Finding a crystal with the wanted effective hole mass among crystals that contain nitrogen

Among 14 crystals that contain nitrogen, I wanted one with an effective hole mass of 0.486 mₑ, to within 0.020 mₑ. The effective hole mass was calculated with LDA in CP2K for one candidate at a time. I used structures that had already been relaxed with PBEsol.

The minimum direct gap of each candidate is already known from earlier calculations, and I list it in the table below.

| candidate | structure | minimum direct gap (eV) |
|---|---|---|
| YAlGa2N4 | Pm | 2.09 |
| Sc4AlInN6 | C2/m | 1.57 |
| ScAlIn2N4 | P3m1 | 1.01 |
| AlGa4BN6 | P3m1 | 2.51 |
| B3AsN2 | I-4m2 | 0.98 |
| YAlGaN3 | Imm2 | 1.50 |
| ScGa4BN6 | P3m1 | 2.28 |
| InAlN2 | R3m | 0.93 |
| Al3Ga2BN6 | P31m | 3.42 |
| Mg2Ge2N3Cl3 | R3 | 1.73 |
| Sc4InN5 | Immm | 0.69 |
| ScInN2 | I4_1/amd | 1.73 |
| YSc2Ga3N6 | P3m1 | 1.23 |
| Sc2AlN3 | Cmc2_1 | 0.68 |

For crystals that contain nitrogen, earlier results point to a pattern: a larger minimum direct gap usually comes with a larger effective hole mass. That is what I went by here.

First candidate: ScGa4BN6, with 0.707 mₑ.

Above the target, so I went to a smaller minimum direct gap. ScInN2 (1.73 eV) gives 0.532 mₑ.

From a linear estimate over the last two runs, the minimum direct gap should be about 1.59 eV. The closest remaining candidate is Sc4AlInN6 at 1.57 eV, which gives 0.487 mₑ.

That matches the target of 0.486 mₑ within the tolerance, so this crystal is the one, found after three runs.